How the volume per atom of Al2InAs3 (P3m1) responds to biaxial strain in the (0001) plane

This search looks for the biaxial strain in the (0001) plane that brings the volume per atom of Al2InAs3 (P3m1) to 23.9 Å³. A deviation of up to 0.1 Å³ is accepted. All runs use PBEsol in GPAW 26.7.0. Calculations could be carried out at -3, -2, -1 and 0 % and at no other settings.

The starting point is -1 %. It gives 24.2 Å³. The value obtained so far is too high. Since stretching a crystal usually gives it more volume, the search moves to -3 %. This run gives 23.5 Å³. A linear estimate from the last two points puts the target near -1.9 %. We run at -2 %, the closest setting available. The result is 23.9 Å³. This value meets the target of 23.9 Å³ within the tolerance. The search is complete.